## A crystal with a target band gap from a set of crystals of space group P-3m1 that contain oxygen

Target: a band gap of 5.29 eV, within 0.20 eV, among 14 crystals of space group P-3m1 that contain oxygen. Each candidate is calculated in turn with HSE06 in the unnamed code.

From earlier calculations, the candidates have the following volumes per atom.

```
candidate     volume per atom (Å³)
Ba3Zr2HfO9                  14.673
Ti3PO2                      11.265
Ti3NO2                       9.526
Ba2SrCaNb2O9                15.236
Ti3SbO2                     12.638
SrCa3Nb2O9                  14.971
Ba3Zr2TiO9                  13.959
BaSrCa2Nb2O9                15.634
Ti3AsO2                     11.730
La2O3                       16.330
SrPbO2                      17.190
Ba3Ti2SnO9                  13.033
Ba3HfTi2O9                  13.197
BaSr2Fe3O9                  11.604
```

For crystals of space group P-3m1 that contain oxygen, earlier results show volumes per atom and band gaps rising together in most cases, and the choice of candidates follows this.

We start with Ba2SrCaNb2O9, which gives 4.50 eV. The result is too low. Next is La2O3, whose volume per atom is larger (16.330 Å³), giving 5.28 eV. This lies within tolerance, so this crystal is the one sought.